At what biaxial strain in the (0001) plane does InSe (P-6m2) reach an in-plane stress of -1.599 GPa, within 0.200 GPa? I worked it out with PBE+D3(BJ) calculations in GPAW 26.7.0. Runs are only possible at -2, -1, +1 and +2 %, so I'll stick to those.

I started at +2 % and got 1.332 GPa.

At this point the value is too high. Since more stretching needs more tensile stress, I moved to -1 %, which gave -0.802 GPa.

From a linear estimate on the last two runs, the target should be at about -2.1 %. I went with -2 %, the nearest option, and it gives -1.671 GPa.

This is close enough to -1.599 GPa, so no further runs were needed.